For Ga2TeSe2 (I4_1md), we look for the share of Se replaced by S at which the volume per atom comes to 25.74 Å³, allowing a deviation of 0.20 Å³. Each run uses PBEsol in VASP. Calculations are available only at the following settings: 0, 25, 50, 75 and 100 %.

A first calculation at 100 % returns 25.12 Å³. Our first choice was an extreme setting, and it produced a value that is too low. Only one side of the range is left to search. Running 75 % gives 25.86 Å³.

With this result inside the tolerance, the search ends after two runs. By interpolation, the setting for exactly 25.74 Å³ is about 79.1 %.